Choosing among films that contain gallium to match a set electron affinity

The aim is to find a crystal among 9 films that contain gallium whose electron affinity is 4.76 eV, accurate to 0.06 eV. Candidates are run one at a time with optB88-vdW in CP2K. For the structures, we used geometries relaxed with PBE. From previous calculations, the band gap of each candidate is as follows.

| candidate | crystal structure | film | band gap (eV) |
|---|---|---|---|
| GaAs(110) | zinc blende | 22.4 Å | 0.42 |
| K3GaP2(110) | C2/c | 14.6 Å | 1.00 |
| AlGaB2N4(11-20) | P3m1 | 5.8 Å | 2.01 |
| Al3Ga2SbAs4(11-20) | R3m | 4.1 Å | 1.69 |
| AlGaIn2N4(11-20) | P3m1 | 8.4 Å | 0.73 |
| Al4GaSbAs4(11-20) | R3m | 6.2 Å | 0.30 |
| VGaC2(10-10) | P6_3mc | 8.6 Å | 0.16 |
| Ga2PN(11-20) | P3m1 | 5.3 Å | 0.88 |
| AlGa4As5(11-20) | R3m | 8.1 Å | 1.13 |

For films that contain gallium, previous results suggest that the electron affinity is usually smaller when the band gap is larger. This steers the search.

1. A first calculation, for AlGaB2N4(11-20), yields an electron affinity of 3.37 eV.
2. Since the value is too low, a crystal with a smaller band gap comes next. That is Ga2PN(11-20), at 0.88 eV, and it yields 4.78 eV.

This is the crystal in question, found after two runs.